Question for this entry: at which share of Zn replaced by Mg does the band gap of Zn2GeSnN4 (Pc) come to 1.51 eV (within 0.07 eV)? I answer it with PBE runs in VASP. Runs are possible at 0, 25, 50, 75 and 100 % and at no other setting.

First setting tried: 75 %. Result: 1.35 eV.

That falls short of the target. I needed a second point to see the direction and took 50 %: 1.19 eV.

By a straight line through the last two results, the target lies at about 100 %. I ran the nearest setting, 100 %, and got 1.70 eV.

I have to stop without a match. The target of 1.51 eV falls between the results for 75 % and 100 %, and no setting lies between those two. Neither result is close enough. 75 % comes nearest, at 1.35 eV. Interpolating linearly, the target would be reached at about 86 %.

Below is each run I described above, listed in the order of running.

| share replaced (%) | band gap (eV) |
|---|---|
| 75 | 1.35 |
| 50 | 1.19 |
| 100 | 1.70 |